Tuning the pressure of KH (NiAs type) by biaxial strain in the plane normal to [001]

I want to know at what biaxial strain in the plane normal to [001] the pressure of KH (NiAs type) comes to 1.41 GPa, within 0.10 GPa, and I determine this from PBEsol calculations run in the unnamed plane-wave code. For this check, calculations are possible at -4.74, -3.17, -3.05, -1.06 and +3.8 % only, and I cannot add intermediate settings.

At +3.8 % the result is -0.86 GPa. Status: the value is too low. From physics, stretching a crystal lowers the pressure in it. I therefore ran -3.05 % next, which returned 0.86 GPa. A straight line through the last two runs reaches the target at about -5.24 %. The nearest available setting is -4.74 %, which gives 1.40 GPa. That is within tolerance, so I stopped there.